### Sifting through films that contain cobalt in pursuit of a given net spin moment per atom

Which of 12 films that contain cobalt has a net spin moment per atom of 0.284 μB, to within 0.050 μB? To find out, the net spin moment per atom is calculated for one candidate at a time with LDA in SIESTA. The crystal structures had already been relaxed with PBEsol before these calculations were made. The density of states near the Fermi level of every candidate is known from earlier calculations and is listed here.

```
candidate              crystal structure                     film  DOS within 0.2 eV of the Fermi level (states/eV per atom)
CoPtRh2(001)                           –   8 Å, Pt at the surface                                                      1.438
CrCo2Pd3O6(010)                     C2/m                   12.8 Å                                                      0.543
CoO(001)                               –  12 Å, Co at the surface                                                      1.750
Al3Co(11-20)                        R-3m                    8.4 Å                                                      0.756
Zn2Co3Pt15(111)                        –  11 Å, Zn at the surface                                                      1.371
AlCo(11-20)                      WC type                    5.4 Å                                                      0.980
CoRuSiGe(100)                       P2_1                   13.9 Å                                                      0.622
Al13Co6Ni3Pt2Ir6(110)                  –   8 Å, Pt at the surface                                                      0.716
TiTaAl3Co(010)                      Amm2                    7.5 Å                                                      0.755
Al2CoAg(110)                      P4/mmm                    6.1 Å                                                      0.770
FeCoNi(11-20)                       P3m1                    3.7 Å                                                      1.406
Co3Ir2(0001)                           –  10 Å, Ir at the surface                                                      1.326
```

The choice is guided by what earlier results show for films that contain cobalt: those with a higher density of states near the Fermi level mostly also have a larger net spin moment per atom.

For CoPtRh2(001), the first crystal calculated, the net spin moment per atom is 0.649 μB.

Since the value is above the target, a crystal with a lower density of states near the Fermi level comes next. Co3Ir2(0001), whose density of states near the Fermi level is 1.326 states/eV per atom, yields 0.967 μB.

Contrary to the rule of thumb, Co3Ir2(0001) takes us further from the target, a reminder that the density of states near the Fermi level is not the whole story. We carry on. To bring the value down, the next choice has a lower density of states near the Fermi level: Al2CoAg(110), at 0.770 states/eV per atom, giving 0.046 μB.

Joining the last two results with a straight line gives a density of states near the Fermi level of about 0.914 states/eV per atom for the target, and among the remaining crystals AlCo(11-20) (0.980 states/eV per atom) lies nearest. Its result is 0.298 μB.

AlCo(11-20) meets the target with 0.298 μB, after four runs.